The task is to find which of 13 crystals of space group P4/mmm comes to a volume per atom of 21.39 Å³, allowing 0.50 Å³. The candidates are calculated with PBE in the unnamed plane-wave code, one at a time.

The following table gives the mean atomic mass of all candidates, which is known beforehand.

| candidate | mean atomic mass (u) |
|---|---|
| Sc3B2Sb | 46.37 |
| Al2Cu | 39.17 |
| Al5Cl2 | 29.40 |
| Al2O | 23.32 |
| SrAgI3 | 115.24 |
| Ti5Si | 44.57 |
| BeS | 20.54 |
| Zn2SiN | 43.21 |
| TiH2Cl | 21.33 |
| Na2BrF | 36.22 |
| GaIn3P4 | 67.26 |
| SiSeF2 | 36.26 |
| Ti5AlN6 | 29.20 |

Earlier results for crystals of space group P4/mmm show that those with a higher mean atomic mass mostly also have a larger volume per atom. This was used to guide the choice of candidates.

BeS is calculated first, with a result of 13.50 Å³.

The result lies below the target, so Sc3B2Sb is tried next, as its mean atomic mass is higher (46.37 u). It gives 27.02 Å³.

A linear estimate points to a mean atomic mass of about 35.61 u. Among the remaining crystals, Na2BrF is closest (36.22 u). For it, 21.54 Å³ is found.

This matches the target of 21.39 Å³ within the tolerance, so the search among the crystals ends here.